Calculations with r2SCAN in the unnamed code were made, one candidate at a time, to find which of 11 crystals that contain aluminium had a refractive index of 1.8 within 0.1.

The table below lists the band gap of each candidate, taken from earlier calculations.

| candidate | band gap (eV) |
|---|---|
| Zn2AlAgSe3S (Cm) | 1.84 |
| Al2GeSe (I-42d) | 1.55 |
| ScAlB2N4 (Pm) | 2.62 |
| Al5InAs6 (P31m) | 1.92 |
| AlN (NiAs type) | 5.69 |
| Al3InO6 (R-3) | 4.56 |
| YScAlGaN4 (Pm) | 2.23 |
| AlGa5N6 (P3m1) | 2.61 |
| ScAlSb2O6 (R3m) | 3.72 |
| ZnAl2Se4 (I-4) | 2.87 |
| AlCdNO (Pmc2_1) | 1.16 |

Previous results for crystals that contain aluminium indicated that the refractive index mostly fell as the band gap rose, those with a larger band gap having a lower refractive index. The search followed this.

1. The calculation for ScAlB2N4, taken first, gave 2.4.
2. Too high, so the search moved to a larger band gap, choosing Al3InO6 at 4.56 eV. It gave 1.8.

This crystal met the target within the tolerance, so the search ended here.